## Searching crystals that contain oxygen for a target band gap

The target is a band gap of 5.671 eV, with a tolerance of 0.100 eV. There are 11 crystals that contain oxygen to choose from. Each band gap comes from an HSE06@PBE calculation in GPAW 26.7.0. The input structures had been relaxed with PBE.

The mean atomic mass is already known for each candidate. It is listed below.

```
candidate    structure  mean atomic mass (u)
Mg6ZnCdO8       P4/mmm                 28.23
MgSiO3          P2_1/c                 20.08
TaSbO5            C2/m                 54.67
NaAlSiO4          P6_3                 20.29
In2O3             C2/m                 55.53
CaZrO3            Pnma                 35.86
Li2TaNbO6        Fm-3m                 38.37
SrLi2TaNbO7       I4mm                 40.61
TaNO            P2_1/c                 70.32
NbPb2AsO6         Amm2                 67.82
YNbO4            I-4m2                 40.97
```

The choice of candidate relies on earlier results for crystals that contain oxygen. In those results, the band gap is mostly smaller where the mean atomic mass is higher.

Candidate one is Mg6ZnCdO8. Its calculated band gap is 2.730 eV. The result is below the target. The next candidate should have a lower mean atomic mass. That is MgSiO3, at 20.08 u, which gives 6.498 eV. The linear estimate for the mean atomic mass is about 21.87 u. Of the remaining crystals, NaAlSiO4 is closest, at 20.29 u. The value is 5.713 eV. This crystal meets the target. No further candidates were checked.